Calculations with rev-vdW-DF2 in VASP 6.6.1 are used to identify which of 8 crystals of space group R3m that contain sulfur has a maximum atomic spin moment of 2.569 μB, within 0.090 μB. The candidates are treated one at a time.

The following table lists the volume per atom of the candidates, taken from earlier calculations.

```
candidate	volume per atom (Å³)
CrPtTeS	22.0
FeSnS3	18.7
MnPtTeS	21.5
MnNiS2	16.9
MnBi2Te2S2	27.1
MnGa2S4	20.3
MnSnS3	20.1
FeAuSO	14.7
```

In earlier results for crystals of space group R3m that contain sulfur, the volume per atom and the maximum atomic spin moment mostly rise together: a larger volume per atom goes with a larger maximum atomic spin moment. This is used to select candidates. For FeSnS3, the first candidate, the calculated maximum atomic spin moment is 1.231 μB. As the value falls short of the target, the next candidate is chosen with a larger volume per atom. This is CrPtTeS (22.0 Å³), which yields 2.563 μB. The search is complete, since this crystal meets the target, 2.569 μB.